The maximum zone-centre phonon frequency without LO shift of 16 crystals that contain hafnium is computed candidate by candidate at the PET-OMat-S+D3(BJ) level in UPET until a value of 619 cm⁻¹ within 30 cm⁻¹ is obtained.

The following table lists the candidates together with their volume per atom, taken from earlier calculations.

```
candidate              volume per atom (Å³)
HfSn3Se4S4 (Pm)                        24.1
Hf2P2S (P-3m1)                         17.5
ZrHf3Se3S5 (Cm)                        22.8
HfSi5N8 (I-4)                          10.5
HfPtGe (half-Heusler)                  19.1
ZrHfN2Cl2 (C2/m)                       17.0
ZrHfSe4 (C2/m)                         24.3
Hf3Si3N8 (Imm2)                        11.3
ZrHfSe2S2 (P3m1)                       23.1
Zr2HfSeS5 (P3m1)                       22.2
Hf2As2S (P-3m1)                        20.8
Hf2SN2 (P-3m1)                         14.0
HfSn2SeS5 (Cm)                         22.9
ZrHf2S6 (C2/m)                         21.6
HfPtSe2S2 (Pm)                         21.1
HfO2 (P4_2/nmc)                        11.0
```

Among crystals that contain hafnium, a lower maximum zone-centre phonon frequency without LO shift has mostly been found together with a larger volume per atom in earlier work. The selection is guided accordingly.

The search begins with HfSi5N8, for which a maximum zone-centre phonon frequency without LO shift of 958 cm⁻¹ is calculated.

Since this result is too high, a crystal with a larger volume per atom is selected next: Hf2P2S, with 17.5 Å³, which gives 333 cm⁻¹.

From a straight line through the two most recent results, a volume per atom of about 14.3 Å³ is expected to meet the target. Hf2SN2 (14.0 Å³) comes closest among those left and gives 625 cm⁻¹.

With this value, the target of 619 cm⁻¹ is reached, and this crystal was taken as the answer after three runs.